At what uniaxial strain along z does the volume per atom of P (Cmce) reach 17.71 Å³, within 0.06 Å³? Calculations with PBE+D3(BJ) in the unnamed plane-wave code answer this. Only -5.47, 0, +0.92 and +2.23 % can be used as settings.

At +2.23 %, the first result is 17.98 Å³. A value that is too high calls for a change of setting. It is known that stretching a crystal usually gives it more volume. This points to +0.92 %. With +0.92 %, the value is 17.75 Å³. This lies close enough to the target of 17.71 Å³. The search stops after two runs.